**Screening of crystals that contain lithium for a target maximum zone-centre phonon frequency without LO shift**

From 12 crystals that contain lithium, a crystal with a maximum zone-centre phonon frequency without LO shift of 320.8 cm⁻¹, within 10.0 cm⁻¹, was sought. Each candidate was calculated individually with PBEsol in Quantum ESPRESSO 7.5.

The bulk modulus of each candidate, known from earlier calculations, is listed below.

```
candidate  structure  bulk modulus (GPa)
LiAl2Ir      Heusler              145.11
LiAg2Ge      Heusler               80.92
LiAl2Pt      Heusler              134.27
LiCl       rock salt               35.13
NaLiBr2       P4/mmm               24.57
LiGa2Pt      Heusler              119.68
LiPd2Sn      Heusler              126.68
LiPd         WC type               94.84
LiIn2Pt      Heusler               99.37
LiSbSe2         R-3m               43.36
Li3Bi          Fm-3m               29.79
LiTaO3        P4/mbm              159.61
```

The choice was guided by earlier results for crystals that contain lithium, in which a higher bulk modulus mostly went with a higher maximum zone-centre phonon frequency without LO shift.

For LiSbSe2, the first crystal calculated, the result was 245.6 cm⁻¹.

The result was too low, so a crystal with a higher bulk modulus was chosen next: LiAg2Ge, with a bulk modulus of 80.92 GPa. It gave 327.1 cm⁻¹.

With this result, the crystal that was looked for had been found.